The target is a band gap of 6.7 eV, within 0.2 eV. The candidates are 11 crystals that contain yttrium. Each run uses HSE06@PBE in GPAW on one candidate. A prior relaxation with PBEsol provided the structures for these calculations.

Each candidate appears below with its known mean atomic mass.

```
candidate	structure	mean atomic mass (u)
YTaSi2O8	I-4	38
LaYTaNbO8	C2	52
YInN2	Cm	58
YAlO3	R-3	33
YAlSe3	Imma	71
KYF4	R-3m	34
Rb2YTe2F	Cmmm	89
Y2AlN3	R3	41
LaYAl2S6	R32	47
Y2AlGaAs4	Cm	72
YPtSb	half-Heusler	135
```

Among crystals that contain yttrium, a higher mean atomic mass mostly goes with a smaller band gap. The search uses this to pick candidates.

1. LaYAl2S6 is calculated first. It gives 2.4 eV.
2. The result is too low. So the search turns to a lower mean atomic mass. The choice is YAlO3, at 33 u. Its result is 6.6 eV.

The result matches the target of 6.7 eV within the tolerance. The search ends with this crystal.